Finding a wanted electron affinity among films that contain carbon

Which of 9 films that contain carbon has an electron affinity of 4.485 eV, to within 0.100 eV? We calculate the electron affinity one candidate at a time with PBE in GPAW 26.7.0. Before these calculations, all structures had been relaxed with PBEsol. Here are the band gaps of the candidates, from calculations done before.

| candidate | crystal structure | film | band gap (eV) |
|---|---|---|---|
| BC2N(110) | P222_1 | 10.2 Å | 0.326 |
| Al5GaSeC3S2(10-10) | – | 10 Å, Ga at the surface | 1.484 |
| TiSiGeC(11-20) | P3m1 | 7.3 Å | 0.383 |
| Li2CO3(001) | C2/c | 11.2 Å | 5.050 |
| Si2CN4(100) | Aea2 | 8.3 Å | 3.563 |
| NaC(110) | I4_1/acd | 11.8 Å | 3.210 |
| Si2GeSnC2(010) | Cm | 3.4 Å | 1.302 |
| AlInCO(11-20) | P3m1 | 3.4 Å | 0.507 |
| TiSiC2(11-20) | P3m1 | 6.5 Å | 0.821 |

Earlier results for films that contain carbon show that those with a larger band gap mostly have a smaller electron affinity. This guides the choice of candidates.

First we calculate Li2CO3(001) and obtain 1.021 eV. We need a higher value, so we choose AlInCO(11-20) with its smaller band gap of 0.507 eV. It gives 4.453 eV. So this is the crystal that matches the target of 4.485 eV, and the search ends.